## Finding the biaxial strain in the (0001) plane that gives ZrTi4N5 (R-3m) a chosen mean nearest-neighbour distance

Task: find the biaxial strain in the (0001) plane that brings the mean nearest-neighbour distance of ZrTi4N5 (R-3m) to 2.1493 Å. The result may deviate by 0.0010 Å. We compute with MACE-MPA-0 in MACE. We can run the calculation at -0.8, 0, +0.8 and +1.6 %, and at no other setting.

The first run is at 0 %. It gives 2.1422 Å.
The value so far is too low. We know that stretching a crystal usually moves its atoms apart. The next setting is therefore +1.6 %. It gives 2.1570 Å.
Draw a straight line through the last two points. It meets the target near +0.77 %. At +0.8 %, the closest setting, we get 2.1494 Å.
The result is close enough to 2.1493 Å. No further run is needed.